### Finding the pressure that gives SnC (P6_3mc) the wanted change in volume per atom

For SnC (P6_3mc) we search for the pressure that gives a change in volume per atom of -5.110 % within 0.300 %. Each run is a PBEsol calculation in the unnamed code. Only 4, 8, 12 and 16 GPa are available as settings for a run.

A first calculation at 16 GPa yields -9.056 %. Because the first run already used an extreme setting and its value was too low, the search can only move in one direction. We tried 8 GPa next, which gives -5.094 %. The result lies within the tolerance, and we stop the search at this point. If we interpolate between the runs, the setting for exactly -5.110 % comes out near 8.03 GPa.